# Tuning the Grüneisen parameter of ZnS (wurtzite) by pressure

The target is a Grüneisen parameter of 0.78 for ZnS (wurtzite), with a tolerance of 0.03. The setting varied is the pressure. Each run uses PBEsol in VASP 6.6.1. Runs were possible only at the settings 0, 2.5, 5 and 10 GPa.

The starting point is 5 GPa. It gives 0.55.

The value falls short of the target. A second run at 0 GPa is needed to find the direction. It yields 0.79.

The tolerance is met, and the search stops after two runs.

The exact target of 0.78 would lie at roughly 0.21 GPa, by interpolation between the runs.